### Searching over biaxial strain in the (0001) plane for a target minimum optical phonon frequency in AlP (NiAs type)

Our question: at what biaxial strain in the (0001) plane does the minimum optical phonon frequency of AlP (NiAs type) reach 183.97 cm⁻¹, within 0.60 cm⁻¹? We answer it with PBEsol calculations in the unnamed code. Keep in mind that we cannot pick any setting we like. Runs exist for -0.5, 0, +0.5 and +1 % and nothing else.

The first run is at 0 %. It gives 188.30 cm⁻¹.

The result lies above the target. One run gives no direction, so we test +0.5 %. That gives 184.20 cm⁻¹.

That is within the tolerance, so the search ends.